To see where the band gap of HgCdTe2 (P3m1) comes to 1.300 eV within 0.050 eV, I varied the thickness of a film with (11-20) faces and calculated each case with r2SCAN in GPAW. Runs are possible only at 4.6, 6.9, 9.2 and 11.5 Å.

I started at 4.6 Å and got 2.243 eV. The value from my first run was too high, and that run had used the last setting available in that direction. That left one side only, so I tried 9.2 Å and got 1.514 eV.

Still not far enough, so I pushed on to 11.5 Å, which gave 1.292 eV. Close enough to the target, so I stopped here.